# How biaxial strain in the (001) plane controls the volume per atom of Ge2CO6 (C2)

For Ge2CO6 (C2), the volume per atom depends on biaxial strain in the (001) plane. Which value gives 11.039 Å³, within 0.020 Å³? PBEsol calculations in Quantum ESPRESSO decide. For this search, the available settings are -1.6, -0.8, 0, +0.8 and +1.6 %. Values in between cannot be calculated.

The first run, at 0 %, gives 11.138 Å³. Our value is too high. Because stretching a crystal usually gives it more volume, the search moves toward −1.6 %. That run gives 10.927 Å³.

The linear estimate from the last two runs is −0.75 %. Nearest to that is −0.8 %, which gives 11.032 Å³. That is close enough to 11.039 Å³. The search stops after three runs.

For reference, every run is listed below in sequence.

```
strain (%)	volume per atom (Å³)
0	11.138
-1.6	10.927
-0.8	11.032
```